**Screening crystals with the rock-salt structure for a target lattice parameter a**

The task is to find, among 8 crystals with the rock-salt structure, a crystal whose lattice parameter a is 5.704 Å within 0.060 Å. Each candidate is calculated in turn with vdW-DF3-opt1, using Quantum ESPRESSO 7.5.

For every candidate the mean atomic mass is known beforehand, as listed here.

```json
[
  {"candidate": "GaN", "mean atomic mass (u)": 41.9},
  {"candidate": "LaS", "mean atomic mass (u)": 85.5},
  {"candidate": "YS", "mean atomic mass (u)": 60.5},
  {"candidate": "AlN", "mean atomic mass (u)": 20.5},
  {"candidate": "MgSe", "mean atomic mass (u)": 51.6},
  {"candidate": "AlAs", "mean atomic mass (u)": 51.0},
  {"candidate": "HfN", "mean atomic mass (u)": 96.2},
  {"candidate": "HgSe", "mean atomic mass (u)": 139.8}
]
```

For crystals with the rock-salt structure, earlier results indicate that the lattice parameter a is mostly larger where the mean atomic mass is higher. We let this steer the search.

The search opens with GaN, which gives 4.236 Å. The result is below the target. The next candidate should have a higher mean atomic mass, and HgSe, at 139.8 u, gives 5.714 Å. This is the crystal that meets the target of 5.704 Å, and we stop after two runs.